# Which of the crystals of space group P1 reaches a given minimum direct gap

This part of the data set asks which of 13 crystals of space group P1 has a minimum direct gap of 2.69 eV, within 0.09 eV. The minimum direct gap is calculated for one candidate at a time with PBE in SIESTA 5.4.2.

The search uses the mean atomic mass of each candidate, already known and given in this table.

```
candidate      mean atomic mass (u)
Mg4Zr2SiSnN8                     34
Mg3CdSi2Ge2N8                    31
Si2GeSn3Se12                     80
Mg4Hf2SiSnN8                     45
Si2GeSn3O12                      38
Zr3HfO8                          48
Mg3Si2Ge2SnN8                    32
Al3Ga5O12                        31
Si2GeSn3S12                      48
Mg2Zn2TeSeS2                     56
Al3In5O12                        42
Na7LiB4O10                       17
TaNbAl2N4O2                      42
```

Within crystals of space group P1, previous results show an opposite trend between the two properties: as the mean atomic mass increases, the minimum direct gap mostly decreases. The next candidate is chosen with this in mind.

First, Mg3Si2Ge2SnN8 is calculated. Its minimum direct gap is 1.78 eV. Too low, so the next choice is Na7LiB4O10, whose mean atomic mass is lower (17 u). The result is 3.75 eV. That is above the target. The next candidate therefore has a higher mean atomic mass: Mg3CdSi2Ge2N8, at 31 u, which gives 2.63 eV. This crystal fits the search, and no further candidates are needed.